## Tuning the mean nearest-neighbour distance of NiCuAg4Sn2 (Pm) by means of the biaxial strain in the (001) plane

This workflow searches for the biaxial strain in the (001) plane that brings the mean nearest-neighbour distance of NiCuAg4Sn2 (Pm) to 2.7835 Å (tolerance 0.0010 Å). Each run is a PBE calculation in CP2K 2026.2. No intermediate settings are available, as runs are limited to -3.6, -2.4, -1.2 and 0 %.

We start at 0 %, which gives 2.8104 Å. Because stretching a crystal usually moves its atoms apart and the current value is too high, the workflow selects -1.2 % as the next setting. It returns 2.8099 Å. The change was in the right direction but too small, so we go further, to -2.4 %, which yields 2.8025 Å. The step was not large enough. Going on to -3.6 % gives 2.7839 Å. That is within the tolerance of the target value, and no further runs are needed.